**Screening films that contain sodium by electron affinity**

Target: electron affinity of 3.62 eV ± 0.10 eV among 9 films that contain sodium. Candidates are calculated one by one with PBE in SIESTA.

The table lists the band gap of each candidate, taken from earlier calculations.

| candidate | crystal structure | film | band gap (eV) |
|---|---|---|---|
| NaAgSe(110) | – | 10 Å, Ag at the surface | 0.73 |
| NaLiSi4N6(110) | – | 9 Å, Na at the surface | 3.31 |
| Na2Se(110) | antifluorite | 9.7 Å | 2.11 |
| Na2Ag4Te3(110) | – | 8 Å, Ag at the surface | 0.45 |
| Na2Nb2SeO5(10-11) | – | 9 Å, Se at the surface | 2.42 |
| Na4SnS4(001) | P-42_1c | 10.5 Å | 2.10 |
| Na2MnCl4(010) | Pbam | 6.0 Å | 2.21 |
| Na2S(110) | antifluorite | 11.6 Å | 2.18 |
| K2NaF3(110) | – | 11 Å, Na at the surface | 4.66 |

In earlier results for films that contain sodium, band gap and electron affinity mostly move in opposite directions: a larger band gap goes with a smaller electron affinity. The next candidate is chosen on that basis.

1. The first candidate is K2NaF3(110). Its electron affinity comes out as 1.28 eV.
2. Too low, so a crystal with a smaller band gap is next: Na2Nb2SeO5(10-11) (band gap 2.42 eV). It gives 3.63 eV.

The result is close enough to 3.62 eV, and the search ends with this crystal.